The task is to find, among 12 crystals that contain nitrogen, one with a minimum direct gap of 3.667 eV within 0.100 eV. Each candidate is calculated in turn with HSE06@PBE in GPAW 26.7.0. The crystal structures were relaxed beforehand with another method, PBE. Known in advance is the mean atomic mass of every candidate:

```
candidate  structure  mean atomic mass (u)
Zr5SiN8          I-4                  42.6
Y2Al3GaN6         Cm                  34.4
YBe2N2Cl       P-6m2                  28.4
Al3BN4            Pm                  18.5
Ga2InN3         Imm2                  49.4
Li6I3N          I4/m                  43.6
Al2GaBN4          Pm                  23.8
AlGa2B3N6       P3m1                  23.6
AlGa5N6         P31m                  38.3
YAlIn2N4        P3m1                  50.2
ZrHgN2          R-3m                  80.0
AgNO3           R-3c                  34.0
```

To choose the next candidate, use the trend seen earlier for crystals that contain nitrogen: those with a higher mean atomic mass mostly have a smaller minimum direct gap. The first candidate is Y2Al3GaN6, with a minimum direct gap of 3.433 eV. Since the value is too low, the search moves to a lower mean atomic mass. The choice is AgNO3 (34.0 u), which gives 3.632 eV. Here the crystal meets the target of 3.667 eV, and no further candidates need checking.